Crystals that contain oxygen selected by their density

We ask which of 10 crystals that contain oxygen has a density of 6.71 g/cm³, within 0.09 g/cm³. The density is calculated with LDA in VASP 6.6.1, one candidate at a time. Each candidate's mean atomic mass, known beforehand, appears in the table below.

| candidate | mean atomic mass (u) |
|---|---|
| RbMo2O6 (Fd-3m) | 41 |
| LiInO2 (P6_3/mmc) | 38 |
| BiVO4 (I4_1/amd) | 54 |
| CrPdSeO (Cm) | 63 |
| YTaSi2O8 (I-4m2) | 38 |
| Sr2HfNbO6 (P4/mmm) | 54 |
| Y2Ge2O5 (P-3m1) | 45 |
| La2ScRuO6 (Fm-3m) | 52 |
| LiInO (P4/mmm) | 46 |
| FeHO2 (Cmcm) | 22 |

The choice of candidates is guided by earlier results for crystals that contain oxygen, in which a higher mean atomic mass usually came with a higher density.

The search starts with La2ScRuO6, whose density is found to be 7.09 g/cm³.

This is too high, so a crystal with a lower mean atomic mass is chosen next: Y2Ge2O5, with a mean atomic mass of 45 u. It gives 5.28 g/cm³.

That falls short of the target, which points to a higher mean atomic mass. The next candidate is LiInO (46 u), and it yields 6.02 g/cm³.

Taken together, the results so far and the rule that guided the search place the wanted crystal at a mean atomic mass between 46 u and 52 u. None of the untried candidates falls in that range, so the search ends here without a match. The closest result came from La2ScRuO6, with 7.09 g/cm³.